Which of 9 crystals that contain boron has a density of states near the Fermi level of 0.38 states/eV per atom, within 0.02 states/eV per atom? To find out, I calculated the density of states near the Fermi level of the candidates one at a time with r2SCAN in VASP 6.6.1. The structures were not relaxed in these calculations but had been relaxed with PBE before. Below is the mean atomic mass of every candidate, which did not need to be calculated:

```
candidate  structure  mean atomic mass (u)
Fe2BSb          P2_1                 61.06
AlFe2B2         Cmmm                 32.06
RuBC           P-6m2                 41.30
FeCoB2        Pmc2_1                 34.10
Hf4W2BN        P-3m1                138.31
ScTaB4          Pmmm                 44.86
YB6            Pm-3m                 21.97
B2AsN           C2/m                 27.64
Pd5B          I4/mmm                 90.48
```

Among crystals that contain boron, a higher mean atomic mass has mostly gone together with a higher density of states near the Fermi level in earlier results, and this guided the search.

The search began with RuBC, which gave 0.45 states/eV per atom.

The result being too high, the next candidate was FeCoB2, which has a lower mean atomic mass (34.10 u). It gave 0.37 states/eV per atom.

This is the crystal sought. The search took two runs in total.